## Finding the strain along [100] under uniaxial stress that gives Zr2HfGeO8 (P1) its target minimum direct gap

The question for Zr2HfGeO8 (P1) is at which strain along [100] under uniaxial stress its minimum direct gap reaches 4.064 eV, within 0.007 eV. We answer it with PBE calculations in Quantum ESPRESSO. Keep in mind that the calculations can only be done at -1.5, -0.75, 0, +0.75 and +1.5 %.

We start at 0 % and get 4.030 eV. Too low so far. One run is not enough to know which way to go, so a second one at -1.5 % follows, giving 4.095 eV.

A straight line through the last two runs reaches the target at about -0.78 %. The nearest available setting is -0.75 %, which gives 4.062 eV. Close enough to the target of 4.064 eV, so we are done after three runs.

All of the runs mentioned so far are summarised below, in the sequence in which they were made.

```
strain (%),minimum direct gap (eV)
0,4.030
-1.5,4.095
-0.75,4.062
```